### Data on SiGeSn2 (Pmm2): density versus biaxial strain in the (100) plane

Calculations with PBEsol in VASP 6.6.1 were used to determine at which biaxial strain in the (100) plane the density of SiGeSn2 (Pmm2) comes to 4.99 g/cm³, within 0.01 g/cm³. Runs are available at -0.75, 0, +0.75 and +1.5 % and at no other settings, which means the setting in question can only be one of these.

The initial run is made at 0 % and gives 5.09 g/cm³.

It is known that stretching a crystal usually lowers its density. With the current value too high, this pointed the search toward +1.5 %, and the run there gave 4.99 g/cm³. That is close enough to 4.99 g/cm³ to fall within the tolerance, and no further runs were needed.